We look among 11 crystals that contain sulfur for one with a shear modulus of 13.0 GPa, within 0.7 GPa. The shear modulus is calculated for one candidate at a time, with PET-OMat-S in UPET. Earlier calculations provide the following values of volume per atom.

\begin{tabular}{lrr}
\hline
candidate & structure & volume per atom (Å³) \\
\hline
Sc2CS & P3m1 & 20.13 \\
MnZnCdS3 & Imm2 & 22.67 \\
MgCd3Se2S2 & Cmm2 & 27.18 \\
Mg3Zn2CdS6 & P3m1 & 22.62 \\
ScAgS2 & P3m1 & 21.14 \\
LiFeS2 & C2/m & 14.30 \\
Cd3SeS2 & P-3m1 & 21.78 \\
Sr3Ir2S7 & C2/m & 22.12 \\
Mg4Hg2Te4SeS & C2 & 32.09 \\
In2HgS4 & I-4 & 27.15 \\
Mg2ZrVS6 & R3 & 19.96 \\
\hline
\end{tabular}

For crystals that contain sulfur, volume per atom and shear modulus mostly move in opposite directions in earlier results. A larger volume per atom therefore suggests a lower shear modulus. The first candidate is MnZnCdS3. Its shear modulus comes out at 20.8 GPa. Since the value is too high, we try In2HgS4. Its volume per atom of 27.15 Å³ is larger. The result is 15.6 GPa. Too high, so a crystal with a larger volume per atom is tried: MgCd3Se2S2, at 27.18 Å³, which gives 16.7 GPa. For MgCd3Se2S2, the value went the wrong way. The volume per atom alone does not decide the result. We continue. Since the value is too high, we try Mg4Hg2Te4SeS. Its volume per atom of 32.09 Å³ is larger. The result is 13.5 GPa. The tolerance is met. The search is complete after four runs.